**The pressure required for a chosen volume per atom in Cu3SeO2 (P-6m2)**

The problem is to find the pressure at which the volume per atom of Cu3SeO2 (P-6m2) reaches 12.74 Å³, within 0.04 Å³. Calculations with PET-MAD-S 1.6 in UPET 0.3.1 are used to answer it. The search is restricted to the settings at which runs can be performed, namely 0, 2.5, 5 and 7.5 GPa.

The calculation at 0 GPa, our starting point, gives 13.60 Å³. We know from physics that pressure lowers the volume per atom. With the present value too high, the appropriate next setting is 5 GPa, and the calculation there gives 13.02 Å³. From a linear estimate based on the last two runs, the target should be reached at about 7.4 GPa. The run at 7.5 GPa, the nearest possible setting, gives 12.77 Å³. This agrees with the target within the tolerance, and the search concludes.